Finding the biaxial strain in its plane that gives WMoTe4 (single layer) a chosen electron affinity

The biaxial strain in its plane is varied until the electron affinity of WMoTe4 (single layer) comes to 3.79 eV, within 0.02 eV. The runs use revTPSS in VASP. Relaxation of the structures was done earlier, using PBEsol. Only -1.2, 0, +1.2 and +2.4 % are possible as settings for the runs.

The first setting is 0 %, and it gives 3.65 eV. This is below the target, and one run cannot tell which way to move. A second run at +2.4 % gives 3.96 eV. A straight line through the last two runs reaches the target at about +1.1 %. The nearest available setting is +1.2 %, which gives 3.80 eV. This is within the tolerance, and the search ends after three runs.